# Search over biaxial strain in the (0001) plane for a chosen minimum direct gap in Ga2AsP (P3m1)

The aim is to find the biaxial strain in the (0001) plane at which the minimum direct gap of Ga2AsP (P3m1) reaches 0.592 eV, to within 0.020 eV. The minimum direct gap is calculated with PBEsol in VASP 6.6.1. Calculations are available only at the following settings: 0, +0.8, +1.6 and +2.4 %.

At 0 %, the first run yields 0.823 eV. With the first value too high at an end of the available range, all remaining settings lie on one side of it. Next comes +1.6 %, at which the result is 0.591 eV. The result agrees with the target of 0.592 eV within the tolerance, so the search stops here. An interpolation between the runs places exactly 0.592 eV at about +1.593 %.